At what biaxial strain in the (010) plane does TaFePb2O6 (Pmm2) have a density of 9.070 g/cm³, within 0.020 g/cm³? Calculations with PBE in VASP 6.6.1 answer this. Runs exist for -2, -1, 0, +1 and +2 % only.

At 0 %, the starting point, the result is 9.269 g/cm³. It is known that stretching a crystal usually lowers its density. With the current value too high, the next run uses +1 % and yields 9.165 g/cm³. Drawing a straight line through the two latest results puts the target near +1.9 %. At +2 %, the nearest setting, the result is 9.062 g/cm³. The search is complete after three runs, since the result lies within the tolerance.

In the table that follows, each run is given in the order it was carried out.

| strain (%) | density (g/cm³) |
|---|---|
| 0 | 9.269 |
| 1 | 9.165 |
| 2 | 9.062 |